The task is to identify which of 8 crystals of space group Immm has a minimum direct gap of 2.337 eV, within 0.070 eV. The minimum direct gap is calculated for one candidate at a time with TASK in GPAW 26.7.0. The crystal structures used here had previously been relaxed with r2SCAN. For all candidates, the mean atomic mass is available in advance, as given in the following table.

```
candidate  mean atomic mass (u)
Sc2AlN3                    26.5
Y2AlN3                     41.1
Zr2HfSiO8                  43.1
LiC                         9.5
AlGa2N3                    34.7
Sc2TeS2                    56.3
HfSiSn2O8                  47.7
AlIn2N3                    49.8
```

For crystals of space group Immm, earlier results indicate that the minimum direct gap is mostly smaller where the mean atomic mass is higher. This trend is used to select the next candidate.

The first candidate is HfSiSn2O8, whose minimum direct gap comes out as 3.944 eV. With the result too high, a candidate with a higher mean atomic mass is selected, namely Sc2TeS2 at 56.3 u. It yields 1.940 eV. Drawing a straight line through the two most recent results gives a mean atomic mass of roughly 54.6 u. Among those left, AlIn2N3 (49.8 u) is nearest and yields 2.338 eV. The search is therefore complete, with this crystal as the result after three runs.